Finding the strain along [010] under uniaxial stress that gives AlGaIn2N4 (Pm) a chosen density

For AlGaIn2N4 (Pm), we search for the strain along [010] under uniaxial stress that brings the density to 5.98 g/cm³, allowing a deviation of 0.01 g/cm³. All runs use r2SCAN in VASP 6.6.1. Only the following settings are available for runs: -1, 0, +1 and +2 %.

The run at 0 % comes first and gives 6.01 g/cm³.

At this stage the value is too high. Physics helps with the next step: stretching a crystal usually lowers its density. We therefore choose +1 %, which gives 5.98 g/cm³. Since this is within the tolerance, the search is finished after two runs.